### Locating a crystal of a given maximum zone-centre phonon frequency without LO shift among crystals of three elements

Using WC in Quantum ESPRESSO 7.5, we calculate the maximum zone-centre phonon frequency without LO shift of 9 crystals of three elements one by one until one reaches 381.86 cm⁻¹ within 8.00 cm⁻¹.

The table lists the mean atomic mass of each candidate, which is already known.

```
candidate     structure  mean atomic mass (u)
CaMg2Bi2          P-3m1                 101.3
KGaHg2            F-43m                 127.5
Ca3SiO            Pm-3m                  32.9
LiZnP      half-Heusler                  34.4
TaAlRu2         Heusler                 102.5
Ca3PbO            Pm-3m                  68.7
TaFeSb     half-Heusler                 119.5
ScInN2           P4/mmm                  46.9
KGaIn2            F-43m                  84.6
```

Earlier work on crystals of three elements shows the maximum zone-centre phonon frequency without LO shift mostly falling as the mean atomic mass rises, so candidates with a higher mean atomic mass are expected to have a lower maximum zone-centre phonon frequency without LO shift.

TaFeSb comes first and gives 277.24 cm⁻¹.

Too low. The next candidate, KGaIn2, has a lower mean atomic mass (84.6 u) and yields 168.74 cm⁻¹.

KGaIn2 breaks the rule of thumb, since its result moves away from the target. Other factors besides the mean atomic mass matter, so the search continues. Since the value lies below the target, we choose a lower mean atomic mass and calculate LiZnP (34.4 u), which gives 376.58 cm⁻¹.

This crystal is the one the search looks for, so it ends here.